This page records a search among 10 crystals of space group P3m1 for a minimum direct gap of 1.04 eV, within 0.05 eV. Each candidate is calculated in turn with r2SCAN in VASP. Values of mean nearest-neighbour distance, known for each candidate from previous calculations, are summarised in the following table.

```
candidate   mean nearest-neighbour distance (Å)
YScAlN3                                   2.221
RbLiSO                                    2.115
ScAlB2N4                                  1.669
B3SbAs2                                   2.095
Pb3TeSeS                                  3.075
Cd5PbSe3S3                                2.605
Al5In3Sb8                                 2.713
Zn3Cd3TeS5                                2.412
InBN2                                     1.705
Y3Sc2InN6                                 2.354
```

Among crystals of space group P3m1, a larger mean nearest-neighbour distance has mostly been found together with a smaller minimum direct gap in earlier results. The choice of the next candidate was guided by this. For InBN2, the first candidate, a minimum direct gap of 1.19 eV is calculated. With the result above the target, RbLiSO is calculated next, as its mean nearest-neighbour distance of 2.115 Å is larger. This yields 1.06 eV. The search is complete at this point. The crystal sought is this one, found after two runs.